## Band gap of Si5GeN8 (Pm) as a function of strain along [010] under uniaxial stress

PBEsol calculations in VASP locate the strain along [010] under uniaxial stress that gives Si5GeN8 (Pm) a band gap of 3.92 eV, within 0.03 eV. The crystal structures come from an earlier relaxation with PBE. We can run calculations only at -1.5, 0, +1.5 and +3 %.

A first calculation at +1.5 % returns 3.62 eV.

With the value too low and only one run done, we test 0 % to find the direction. It returns 3.83 eV.

That moves toward the target but falls short, so we continue to -1.5 % and get 3.93 eV.

This is close enough to 3.92 eV to meet the tolerance, so no further runs follow.

Exactly 3.92 eV falls at approximately -1.35 % when we interpolate between runs.